The question is this. At which biaxial strain in the (0001) plane does the band gap of ZnHgS2 (P3m1) reach 1.125 eV, within 0.008 eV? We answer it with calculations using GLLB-SC in GPAW 26.7.0. These results rest on structures relaxed with LDA, which is another method than the one used here. The available settings are limited to -1.6, -0.8, 0, +0.8 and +1.6 %. Other settings cannot be computed.

At 0 %, the starting point, the value comes out as 1.089 eV.
Too low. Since one run gives no direction, the next run is at -0.8 %, and it yields 1.044 eV.
Following the straight line through the last two runs leads to about +0.64 %. So the next run is at +0.8 %, which yields 1.121 eV.
That is close enough to 1.125 eV, and we can stop here.